We want to find the biaxial strain in the (001) plane at which Ta3Al5 (Pmmm) has a strain normal to the plane of −2.0 %, give or take 0.2 %. The runs use PBE in GPAW. You can choose from -2, -1, +1 and +2 %. Other settings cannot be run.

To begin, we calculate at −2 %. The result is 1.8 %. So far the value is too high, and a crystal that is stretched in a plane usually gets thinner across it. That points to +1 % as the next setting, and it gives −0.9 %. A straight line through the last two runs reaches the target at about +2.2 %. The nearest available setting is +2 %, which gives −2.0 %. This meets the target within the tolerance. The search took three runs in total.